For HgPbTe2 (R-3m), the pressure is sought at which the mean nearest-neighbour distance equals 3.077 Å within a tolerance of 0.008 Å. The calculations use PET-OMat-S in UPET. At settings other than 0, 1, 2 and 4 GPa, no runs could be done.

Starting at 0 GPa, one obtains 3.149 Å. The current result is too high, and pressure usually brings the atoms closer together. This fixes the side on which the next setting is chosen. At 2 GPa the calculation gives 3.102 Å. A linear estimate from the last two results places the target near 3.1 GPa. The run is made at 4 GPa, the closest available setting, and yields 3.063 Å. No available setting meets the tolerance. The target of 3.077 Å lies between the results for the neighbouring settings 2 GPa and 4 GPa, of which 4 GPa comes closer, at 3.063 Å. A straight line through the two results reaches the target near 3.3 GPa.